Here's a search through 12 crystals of space group R-3m for a Fermi velocity of 3.080 ×10⁵ m/s (tolerance 0.080 ×10⁵ m/s). Each Fermi velocity is a revPBE calculation in SIESTA, done one candidate at a time. The structures themselves come from an earlier relaxation with PBE, not with the method used here. These are the candidates, along with their mean atomic mass, which is already known:

```
candidate  mean atomic mass (u)
VMnN2                      33.5
Co2NiCu                    60.0
Co2NiIr                    92.2
ZrTiGe2                    71.1
LiNiO2                     24.4
AuBO2                      59.9
LiMnO2                     23.5
AuSbO2                     87.7
FeCo2Ni                    58.1
FePd                       81.1
VAuO2                      70.0
CoAg                       83.4
```

Among crystals of space group R-3m, the earlier data show mean atomic mass and Fermi velocity mostly rising together: a higher mean atomic mass usually means a higher Fermi velocity. The choice of candidates follows that.

1. I started with CoAg, which gives 3.539 ×10⁵ m/s.
2. That's above the target. Next is VAuO2, whose mean atomic mass is lower at 70.0 u, and it gives 3.075 ×10⁵ m/s.

This crystal fits 3.080 ×10⁵ m/s, which means the search is over after two runs.